To find which of 12 crystals of space group Pn-3m reaches a formation energy of -0.924 eV/atom to within 0.040 eV/atom, candidates were calculated in turn using PBEsol as implemented in VASP.

Each candidate's mean atomic mass, which is known in advance, appears in the following table.

| candidate | mean atomic mass (u) |
|---|---|
| Ni3Cu2PdSn2 | 81 |
| Cd3As2 | 97 |
| Co2SiGe3 | 61 |
| Cd3Sb2 | 116 |
| Eu2Cl3F | 72 |
| Al3GaAu2 | 91 |
| Zn3As2 | 69 |
| Rb3LiO2 | 49 |
| Cd3P2 | 80 |
| Zn3Sb2 | 88 |
| NaLi3Te2 | 50 |
| Hg3Sb2 | 169 |

For crystals of space group Pn-3m, earlier calculations indicate that the formation energy is mostly higher where the mean atomic mass is higher. The search made use of this.

The first candidate is Cd3As2, whose formation energy comes out as 0.118 eV/atom.

This is too high, so a crystal with a lower mean atomic mass is taken next: NaLi3Te2, with a mean atomic mass of 50 u. It gives -0.948 eV/atom.

Its result meets the target of -0.924 eV/atom within the tolerance, which identifies it as the crystal sought.